## Reaching a wanted lattice parameter a in Al2Ga (I4/mmm): a scan of the pressure

For Al2Ga (I4/mmm), the pressure is varied until the lattice parameter a reaches 2.854 Å within 0.004 Å, with each run calculated by PBEsol in GPAW. The choice is limited to 0, 2.5, 5 and 7.5 GPa, because runs were possible only at these settings.

A first run at 0 GPa results in 2.894 Å.
Up to this point the value was too high. It is known that pressure usually shortens the lattice parameters, so the search moved to 2.5 GPa and obtained 2.864 Å.
The value approached the target but did not reach it, so 5 GPa is tried next and gives 2.843 Å.
Both 2.5 GPa and 5 GPa miss the target of 2.854 Å, one from above and one from below, and no setting lies between them. The closer one is 2.5 GPa, which gave 2.864 Å. Drawing a straight line between the two results gives about 3.7 GPa for the target.